## Finding the biaxial strain in the (001) plane that gives TiO2 (C2/m) a chosen in-plane stress

At what biaxial strain in the (001) plane does the in-plane stress of TiO2 (C2/m) reach -9.77 GPa, within 0.90 GPa? We answer this with calculations using SevenNet-l3i5 in SevenNet. Only the following settings are available for runs: -3, -1.5, +1.5 and +3 %.

We begin at -1.5 % and obtain -4.90 GPa. Because more stretching needs more tensile stress, a result that is too high points toward -3 %. Running at -3 %, we obtain -9.73 GPa. The value falls within the tolerance, so no further runs are needed. In all, the search took two runs.